This record follows a search through 16 films that contain indium for a surface energy of 0.263 J/m², within 0.050 J/m². Each candidate is calculated in turn with SevenNet-0, using SevenNet 0.13.0.

Earlier calculations give the mean nearest-neighbour distance for every candidate, as shown in the following table.

| candidate | crystal structure | film | mean nearest-neighbour distance (Å) |
|---|---|---|---|
| AlIn2P3(100) | I-4m2 | 8.1 Å | 2.452 |
| In2NiAgPd(11-20) | P3m1 | 6.5 Å | 2.657 |
| Y2Sc2InN5(110) | I4/mmm | 9.5 Å | 2.258 |
| InSb(11-20) | wurtzite | 9.4 Å | 2.843 |
| Ga2InSb2As(11-20) | P3m1 | 6.5 Å | 2.584 |
| Al2GaInN4(010) | Cm | 4.8 Å | 1.881 |
| InN(001) | rock salt | 16.3 Å | 2.295 |
| In2SiSnO7(010) | Cm | 13.3 Å | 1.852 |
| AlInCu2O4(11-20) | R-3m | 6.1 Å | 1.874 |
| YScIn2N4(010) | Cm | 8.3 Å | 2.226 |
| In5AsP4(100) | Imm2 | 4.2 Å | 2.559 |
| Al2Ga2InSb5(11-20) | R3m | 8.9 Å | 2.681 |
| ZnInNiSb(11-20) | P3m1 | 6.4 Å | 2.535 |
| LaInO(100) | P4/nmm | 6.1 Å | 2.530 |
| YSc2In2N5(010) | Immm | 9.3 Å | 2.270 |
| AlInAs2(11-20) | R3m | 8.3 Å | 2.503 |

Earlier results for films that contain indium show that those with a larger mean nearest-neighbour distance mostly have a lower surface energy. This guides the choice of the next candidate.

First we calculate AlIn2P3(100), which gives 0.596 J/m².

The value is too high, which points to a larger mean nearest-neighbour distance. The next choice, Al2Ga2InSb5(11-20) at 2.681 Å, yields 0.369 J/m².

A linear estimate from the last two results points to a mean nearest-neighbour distance of about 2.788 Å. The closest candidate left is InSb(11-20), at 2.843 Å. It gives 0.286 J/m².

The search therefore ends with this crystal.